We seek the pressure at which Al7CoCu4 (Cmm2) has a lattice parameter b of 8.092 Å (tolerance 0.010 Å). The lattice parameter b is calculated with r2SCAN, using VASP 6.6.1. The runs are restricted to 0, 4, 8 and 16 GPa, and no other settings are available.

A first calculation at 0 GPa yields 8.347 Å.

The current result is too high. Given that pressure usually shortens the lattice parameters, 4 GPa is the sensible next choice, and it yields 8.270 Å.

A linear estimate from the last two runs puts the target near 13.2 GPa. We take the closest setting, 16 GPa, and obtain 8.092 Å.

That is close enough to the target, so we stop here.